## Identification of a crystal with a given net spin moment per atom among crystals that contain ruthenium

Among 10 crystals that contain ruthenium, one is sought whose net spin moment per atom equals 0.345 μB to within 0.010 μB. Candidates are calculated in turn with RPBE, using VASP. These calculations start from structures that had been relaxed with PBEsol. The table below gives, for each candidate, the density of states near the Fermi level obtained in earlier calculations.

```
candidate           DOS within 0.2 eV of the Fermi level (states/eV per atom)
CoRu (R-3m)                                                             1.306
FeRuSb2O6 (R3)                                                          0.642
FeRuAs2O6 (R3m)                                                         0.654
FeRuBi2O6 (R3)                                                          0.652
CoRu (Pm)                                                               1.338
CoRu (CsCl type)                                                        1.630
CaRu2PbO6 (I-42m)                                                       0.615
SrRu2PbO6 (I-42m)                                                       0.493
La2AlRuO6 (P4/mmm)                                                      0.281
BaRu2PbO6 (I-42m)                                                       0.443
```

Among crystals that contain ruthenium, a higher density of states near the Fermi level has generally gone together with a larger net spin moment per atom in earlier results, and the search makes use of this.

1. For CoRu (Pm), the first candidate, the calculation yields 0.461 μB.
2. A lower density of states near the Fermi level is called for, as the last value was too high. For CoRu (R-3m), with a density of states near the Fermi level of 1.306 states/eV per atom, the calculation gives 0.529 μB.
3. The result for CoRu (R-3m) moved away from the target, contrary to the rule of thumb. The density of states near the Fermi level is therefore not the only factor, and the search continues. Being too high, this result points to a crystal with a lower density of states near the Fermi level. The choice falls on FeRuAs2O6 (0.654 states/eV per atom), which yields 0.471 μB.
4. The value lies above the target. The search therefore turns to La2AlRuO6, whose density of states near the Fermi level of 0.281 states/eV per atom is lower, and obtains 0.075 μB.
5. A straight line through the last two results places the target at a density of states near the Fermi level of about 0.535 states/eV per atom. Of the remaining candidates, SrRu2PbO6 comes nearest (0.493 states/eV per atom), and it gives 0.336 μB.

Its value lies within the tolerance, and this crystal is accordingly the one that was sought. The search required five runs.